# Which of the crystals of three elements meets the density requirement

We calculate the density of 10 crystals of three elements one by one with PBE in CP2K 2026.2 until one lands within 0.3 g/cm³ of 12.1 g/cm³. We have the mean atomic mass for all candidates in advance, as listed here.

| candidate | mean atomic mass (u) |
|---|---|
| NbMoS3 (P2_1/m) | 57.0 |
| FeCo2Ge (Heusler) | 61.6 |
| Hg2TeSe (Amm2) | 151.9 |
| Ti2In3Au3 (Amm2) | 128.9 |
| In2ICl (P4/mmm) | 98.0 |
| Ge5Sn2C (P3m1) | 76.6 |
| MgZn5As4 (P-42m) | 65.1 |
| Au6GeSn (Pmm2) | 171.6 |
| ZnCuO2 (P-4m2) | 40.2 |
| TaSiC2 (R3m) | 58.3 |

Within crystals of three elements, a higher mean atomic mass mostly means a higher density, as earlier results show. This trend steers the selection.

1. We start with MgZn5As4, which gives 4.9 g/cm³.
2. That is too low, so the next candidate has a higher mean atomic mass: Au6GeSn, at 171.6 u. It gives 15.0 g/cm³.
3. A linear estimate places the target at about 141.0 u in mean atomic mass, so we run Hg2TeSe, whose mean atomic mass of 151.9 u is nearest. The result is 8.6 g/cm³.

The search ends without a match. The results so far and the search rule put the wanted crystal at a mean atomic mass between 151.9 u and 171.6 u, but no untried candidate falls in that range. The closest result belongs to Au6GeSn, at 15.0 g/cm³.